## Finding the share of Si replaced by Ge that gives Si3N4 (Fd-3m) a chosen mean nearest-neighbour distance

For Si3N4 (Fd-3m), we search for the share of Si replaced by Ge that brings the mean nearest-neighbour distance to 1.9196 Å, accepting any result within 0.0050 Å. All runs use PBEsol in VASP. Runs are available at 0, 16.7, 66.7, 83.3 and 100 % and at no other settings.

The search opens with a run at 16.7 %, which gives 1.8186 Å.

The result is too low, but a single run says nothing about which way to go. A second run at 83.3 % gives 1.9204 Å. The result is close enough to the target of 1.9196 Å, and no further runs are needed.